### Which of the crystals of space group R3c meets the elastic constant C11 requirement

Out of 10 crystals of space group R3c, one with an elastic constant C11 of 168.1 GPa is wanted, within 10.0 GPa. The elastic constant C11 of each candidate is calculated separately, with PBEsol in GPAW 26.7.0.

Previous calculations provide the formation energy for all candidates, summarised here.

```
candidate  formation energy (eV/atom)
AlInO3                         -2.311
AlInS3                         -0.830
AlGaSe3                        -0.622
ScAlO3                         -3.308
AlInSe3                        -0.625
AlGaS3                         -0.853
ZnSiO3                         -2.117
GaInS3                         -0.581
MgSiO3                         -2.691
CdSnO3                         -1.487
```

The selection is guided by a trend seen in earlier results for crystals of space group R3c: a higher formation energy mostly comes with a lower elastic constant C11.

Starting with ScAlO3, the calculated elastic constant C11 is 382.1 GPa. That is too high. A candidate with a higher formation energy is needed, so ZnSiO3 (-2.117 eV/atom) comes next and gives 506.5 GPa. For ZnSiO3, the value moved away from the target rather than toward it. The formation energy is therefore not all that counts, and the search goes on. Since the value is too high, the next choice is GaInS3, with a higher formation energy of -0.581 eV/atom. The result is 142.1 GPa. A straight line through the last two results puts the target at a formation energy of about -0.691 eV/atom. Of the candidates left, AlInSe3 comes nearest, at -0.625 eV/atom, and it gives 120.1 GPa. The result for AlInSe3 moved away from the target, against the rule of thumb, so the formation energy does not settle the matter on its own. The search continues. Since the value is too low, the next choice is AlGaS3, with a lower formation energy of -0.853 eV/atom. The result is 173.5 GPa. This is the crystal the search was looking for.